Finding the right strain along [100] under uniaxial stress for a chosen mean nearest-neighbour distance in Sr3AlAs3 (Cmce)

We look for the strain along [100] under uniaxial stress that gives Sr3AlAs3 (Cmce) a mean nearest-neighbour distance of 2.781 Å, within 0.003 Å. Each run is a PBE calculation in VASP. Runs were possible at a fixed set of settings only. These were -4.5, -3, -1.5 and 0 %.

A first calculation at -3 % gives 2.758 Å. The search tries -1.5 % next and gets 2.775 Å. The reason for this choice is simple. The value was too low, and stretching a crystal usually moves its atoms apart. That step went the right way but not far enough. So we go on to 0 %. It gives 2.789 Å. The search ends without a match. The target of 2.781 Å lies between the results for -1.5 % and 0 %, two neighbouring settings. Neither result is within the tolerance. The closest is -1.5 %, with 2.775 Å. A straight line between the two results reaches the target at about -0.9 %.